Which of 9 crystals that contain sulfur has a density of 4.293 g/cm³, within 0.080 g/cm³? We calculate the density one candidate at a time with PBEsol in VASP. The table below lists the mean atomic mass of each candidate, which is already known.

```
candidate   structure  mean atomic mass (u)
Be2HgSeS2        Imm2                  60.3
MgCd2CuS4        P3m1                  55.1
ScTaPb2S6       Fm-3m                  83.3
AgPS2             R-3                  50.7
ZnIn2S4         P-42m                  60.5
Mg2Hg2SeS3       Fmm2                  78.1
Be2GaCuS4       I-42m                  34.9
FePb3S4          Cmmm                 100.7
Ba5SeS4          C2/m                  89.4
```

Guiding the search is a trend seen earlier in crystals that contain sulfur, whose members with a higher mean atomic mass mostly show a higher density. The first candidate is Be2GaCuS4, with a density of 3.593 g/cm³. The value lies below the target. Next is AgPS2, whose mean atomic mass of 50.7 u is higher, and it gives 4.240 g/cm³. With this result, the crystal that was looked for is found after two runs.